Tuning the uniaxial stress of SnO2 (rutile) through the strain along [001] under uniaxial stress

The question was which strain along [001] under uniaxial stress brings the uniaxial stress of SnO2 (rutile) to -5.169 GPa, give or take 0.500 GPa. I answered it with rigid-ion Morse runs in LAMMPS 22 Jul 2025. Keep in mind that the settings are limited to -1.5, -0.75, +0.75 and +1.5 %.

I started at -0.75 %. That gave -2.659 GPa. So far the value is too high. Since more stretching needs more tensile stress, the next setting should be -1.5 %. It gives -5.405 GPa. This lies within the tolerance of the target. The search took two runs. Between the runs, an interpolation puts exactly -5.169 GPa near -1.436 %.